Selection of crystals of four elements with a given band gap

The aim is to find, among 11 crystals of four elements, one with a band gap of 5.25 eV within 0.20 eV. Candidates are calculated one after the other with HSE06 in the unnamed plane-wave code. Structural relaxation was done separately, with r2SCAN, before these calculations. The mean atomic mass of each candidate is already known and is listed below.

\begin{tabular}{lr}
\hline
candidate & mean atomic mass (u) \\
\hline
Sc3Ga2InN6 (Cm) & 39.43 \\
Mg2ZnC3N6 (C2/m) & 19.51 \\
ZrHf2NbN4 (P4/mmm) & 74.64 \\
BaSr2V3O9 (P-3m1) & 40.63 \\
KLaTi2O6 (Pmm2) & 36.97 \\
Zr2SiGeO8 (I-4m2) & 34.26 \\
Ti4AlSiN2 (P-6m2) & 34.32 \\
Ga4Co6GeSn3 (C2) & 75.80 \\
CuPbAsO4 (P-1) & 58.52 \\
Zn2Ge2Sb3P (C2) & 84.03 \\
YAlGa2N4 (R3m) & 38.92 \\
\hline
\end{tabular}

Earlier results for crystals of four elements show that those with a higher mean atomic mass mostly have a smaller band gap. This trend guides the choice of candidates.

1. For the first candidate, Ga4Co6GeSn3, the band gap comes out as 0.00 eV.
2. The value is too low, so we turn to Zr2SiGeO8, whose mean atomic mass is lower at 34.26 u. Its result is 6.45 eV.
3. Joining the last two results by a straight line gives about 41.99 u as the mean atomic mass for the target. BaSr2V3O9, with 40.63 u, is nearest among those left and gives 0.00 eV.
4. A straight line through the last two results puts the target at a mean atomic mass of about 35.45 u. Of the remaining candidates, Ti4AlSiN2 comes nearest (34.32 u) and gives 0.00 eV.

For the target of 5.25 eV, the computed values and the search rule place the required mean atomic mass between 34.26 u and 34.32 u. No remaining candidate has mean atomic mass in this range, so the search was stopped after four runs. The nearest value obtained was 6.45 eV, for Zr2SiGeO8.